**Setting the density of SiGe (zinc blende) through the biaxial strain in the (110) plane**

Calculations with Tersoff in LAMMPS 22 Jul 2025 are used to find at which biaxial strain in the (110) plane the density of SiGe (zinc blende) comes to 3.80 g/cm³, within 0.01 g/cm³. Only the settings -1.2, 0, +1.2 and +2.4 % can be used.

First run: 0 %, giving 3.93 g/cm³. So far the value is too high. We know that stretching a crystal usually lowers its density. The search therefore moves to +1.2 % and obtains 3.86 g/cm³. A straight line through the last two runs reaches the target at about +2.2 %. The nearest available setting is +2.4 %. It gives 3.80 g/cm³. At +2.4 %, the result of 3.80 g/cm³ lies within tolerance of the target. The search ends here.